# Matching a target defect formation energy within point defects in crystals that contain iron

Among 13 point defects in crystals that contain iron, I want one whose defect formation energy is 1.71 eV, within 0.09 eV. I run PET-OMat-S in UPET, one candidate after another.

The maximum shift of a host atom of every candidate is already known from earlier calculations. I list them here.

```
candidate  crystal structure                                                                 defect  max. shift of a host atom (Å)
Fe2Ni                 I4/mmm                                           Fe vacancy, cell of 26 atoms                           0.12
CsFeSe2                 Immm                             Se vacancy (2-fold site), cell of 31 atoms                           0.41
Fe4Co                   I4/m                                    Fe-on-Co antisite, cell of 25 atoms                           0.00
FeGe                  P6/mmm                                       C interstitial, cell of 37 atoms                           1.07
FeCoNi6               P4/mmm            Co-on-Ni antisite (next to 4 Fe and 8 Ni), cell of 32 atoms                           0.01
BaFe2As2              I4/mmm                                           Ba vacancy, cell of 24 atoms                           0.14
NaFeN                 Cmc2_1  Na vacancy, −1% biaxial strain in the (10-10) plane, cell of 23 atoms                           0.04
FeNi6Pt               P4/mmm                   Ni vacancy (next to 8 Ni and 4 Pt), cell of 31 atoms                           0.08
Fe6AuPt               P4/mmm            Au-on-Fe antisite (next to 8 Fe and 4 Pt), cell of 32 atoms                           0.13
Fe3Mo               P6_3/mmc                                    Mo-on-Fe antisite, cell of 24 atoms                           0.15
FeCu2Se2S               P3m1                             Cu vacancy (next to 3 S), cell of 35 atoms                           0.15
Fe3N                  P6_322                                            N vacancy, cell of 23 atoms                           0.06
FeCo2Ni                 P3m1                   Co vacancy (next to 9 Co and 3 Fe), cell of 35 atoms                           0.05
```

My choice follows earlier results for point defects in crystals that contain iron, in which the defect formation energy is mostly higher where the maximum shift of a host atom is larger. The C interstitial in FeGe comes first. It gives 2.99 eV. The result is above the target, so the next pick has a smaller maximum shift of a host atom. That is the Se vacancy in CsFeSe2, with 0.41 Å, and it gives 1.77 eV. So this is the one, and I stop here.